Our question concerns La2ScAlO6 (C2/m): for which biaxial strain in the (100) plane is its density equal to 6.31 g/cm³, within a tolerance of 0.02 g/cm³? We answer it by calculation, using Quantum ESPRESSO 7.5 with LDA. The available settings are limited to -1.5, 0, +1.5 and +3 %, and the answer must be sought among these.

A first calculation is made at +1.5 %. The result is 6.26 g/cm³. The current value is too low. From physics we expect the following: stretching a crystal usually lowers its density. Following this, we continue with −1.5 % and obtain 6.49 g/cm³. The target lies between the results at −1.5 % and +1.5 %, so we next try 0 %, which lies between them. It gives 6.38 g/cm³. No available setting gives a result within the tolerance. The neighbouring settings 0 % and +1.5 % give results on either side of the target of 6.31 g/cm³, yet both miss it. Of these, +1.5 % comes closest, with 6.26 g/cm³. Interpolating linearly between them, we would expect the target at about +0.9 %.